### Looking through crystals of space group P3m1 for a wanted density

Search over 11 crystals of space group P3m1 for a density of 6.01 g/cm³, to within 0.10 g/cm³. Calculations: PBEsol in the unnamed plane-wave code, one crystal at a time. Each candidate's mean atomic mass, known beforehand, is listed below.

```
candidate,mean atomic mass (u)
Cd2HgS3,86.93
NiRu,79.88
AlIn2Sb2N,85.69
HfSiSn2O8,47.67
AlAgS2,49.74
Al3BAs4,48.93
Ti2AlRu,55.95
MgZnTe2,86.22
CdHgSnSe3,111.44
GaInAs2,83.60
TiSiSn2O8,36.78
```

Earlier results for crystals of space group P3m1 show that those with a higher mean atomic mass mostly have a higher density. Used this to choose the next candidate.

The first crystal calculated is AlIn2Sb2N, giving 5.57 g/cm³.

Going to a higher mean atomic mass because the value is too low: Cd2HgS3, mean atomic mass 86.93 u, result 5.79 g/cm³.

Since the last result is too low, tried CdHgSnSe3 (a higher mean atomic mass, 111.44 u) and got 5.96 g/cm³.

This is the crystal sought (target 6.01 g/cm³). Search stopped after three runs.